Calculations with LDA in CP2K, one candidate at a time, are used to find which of 16 crystals of three elements has an effective electron mass of 0.085 mₑ, within 0.020 mₑ.

The table below lists the minimum direct gap for each candidate, taken from earlier calculations.

```
candidate         minimum direct gap (eV)
Mo4Te7S (Pm)                        0.723
CdSiAs2 (I-42d)                     0.652
ZnSnO2 (I4mm)                       1.330
Ga3InS4 (P3m1)                      1.187
Al5GaAs6 (P3m1)                     1.343
Mg5ZnSe6 (C2/m)                     1.100
AlInO3 (I4/mcm)                     0.896
Cd5Se4S (R3m)                       0.393
Ca3SO6 (P2_1/m)                     3.526
MgAs2O6 (C2/m)                      2.722
NaTlO2 (R-3m)                       0.756
Cd4TeS3 (P-43m)                     0.515
Sc2Ge2O5 (P-3m1)                    0.890
InPO3 (R3m)                         1.353
ZnCdTe2 (P3m1)                      0.768
ScAlO3 (R3m)                        3.056
```

Earlier calculations on crystals of three elements show that the effective electron mass mostly increases with the minimum direct gap. This rule, which we apply only to crystals of three elements, guides the choice. Our first choice is Ga3InS4, which gives 0.165 mₑ. Since the value is too high, we look for a smaller minimum direct gap. Sc2Ge2O5, at 0.890 eV, gives 0.573 mₑ. Contrary to the rule of thumb, Sc2Ge2O5 takes us further from the target. Other factors besides the minimum direct gap must play a role, and we carry on. Since the value is too high, we look for a smaller minimum direct gap. Cd5Se4S, at 0.393 eV, gives 0.045 mₑ. A straight line through the last two results puts the target at a minimum direct gap of about 0.431 eV. Of the remaining crystals, Cd4TeS3 comes nearest (0.515 eV), and it gives 0.067 mₑ. That matches the target of 0.085 mₑ, and the search is complete.